Which of the 10 crystals of space group I-4 reaches a band gap of 0.9 eV, within 0.1 eV? To answer this, MS2 calculations in GPAW are run for one candidate at a time. All calculations start from structures previously relaxed with PBE. Already known for all candidates, the mean atomic mass is listed below.

| candidate | mean atomic mass (u) |
|---|---|
| K2HgSiSe4 | 78 |
| Al2GaBN4 | 24 |
| K2CdSiSe4 | 67 |
| GaPO4 | 27 |
| ZrHfSi2O8 | 38 |
| AlGaAg2Te4 | 103 |
| ZrHfGe2O8 | 45 |
| AlPO4 | 20 |
| LuYV2O8 | 41 |
| SiGeO4 | 27 |

Among crystals of space group I-4, a higher mean atomic mass has mostly gone with a smaller band gap in earlier results. The choice of candidates follows this trend. The search opens with Al2GaBN4, which gives 3.4 eV. The value lies above the target, so the search turns to a higher mean atomic mass and takes K2CdSiSe4, at 67 u. This gives 2.5 eV. Since the result is above the target, the next candidate has a higher mean atomic mass. The choice is AlGaAg2Te4 (103 u), which gives 0.9 eV. That value lies close enough to 0.9 eV, and this crystal ends the search after three runs.